# Screening crystals of space group P4mm that contain sulfur for a given density

Question: which of 10 crystals of space group P4mm that contain sulfur reaches a density of 6.8 g/cm³, within 0.1 g/cm³? I compute candidates one by one using PET-MAD-S 1.6 in UPET. Each candidate's mean atomic mass is known in advance. The table gives it.

```
candidate    mean atomic mass (u)
Hg3Pb3Se4S2                133.61
Pb4TeSe2S                  143.30
W3MoS12                     64.51
Ta4SeS                     139.14
CaHfSb2S2                   87.70
BaHfSb2S2                  103.91
ZnSn2Pb3S6                  93.06
Zn3Pb3Se4S2                 99.81
SrHfSb2S2                   95.62
BaSrCu2S2F2                 56.77
```

For crystals of space group P4mm that contain sulfur, earlier results show mean atomic mass and density mostly rising together: a higher mean atomic mass usually means a higher density. I pick candidates accordingly.

My first run is for SrHfSb2S2. The density is 6.6 g/cm³.

Below the target, so the next candidate should have a higher mean atomic mass. Zn3Pb3Se4S2, at 99.81 u, gives 6.8 g/cm³.

This crystal fits the requirement. Search complete.